Using HSE06@PBE in GPAW, we search for the pressure at which the band gap of ZnSnSeS (P-6m2) equals 1.549 eV within 0.060 eV. The crystal structures were relaxed beforehand with rev-vdW-DF2. Only the settings 0, 1, 2 and 4 GPa are available for runs.

The first result, at 2 GPa, is 1.224 eV. Too low. One point gives no direction, so the second run is at 1 GPa, giving 1.549 eV. That lies within tolerance of the target of 1.549 eV. The search ends after two runs.